Among 11 crystals of two elements, which one has a density of 3.43 g/cm³, within 0.10 g/cm³? PBE+D3(BJ) calculations in VASP are run for one candidate at a time. For every candidate, the mean atomic mass is already known. It is listed below.

```
candidate,structure,mean atomic mass (u)
HgTe,zinc blende,164.09
Li2Se,antifluorite,30.95
V2O5,Pmmn,25.98
BaSi2,CdI2 type,64.50
TiAl3,Pmm2,32.20
AgI,P6_3mc,117.39
NaTe4,P4/mmm,106.68
Cu2O,Pn-3m,47.70
ScAg,CsCl type,76.41
TiSn,rock salt,83.29
K2Se,antifluorite,52.39
```

Trend for crystals of two elements: higher mean atomic mass, mostly higher density. Used to guide the search.

ScAg is calculated first. It gives 6.55 g/cm³. Too high, so the search moves to a lower mean atomic mass. Li2Se has 30.95 u and gives 3.08 g/cm³. Linear estimate: a mean atomic mass of about 35.54 u. Nearest remaining candidate: TiAl3, with 32.20 u. Result: 3.43 g/cm³. This crystal meets the target. Done.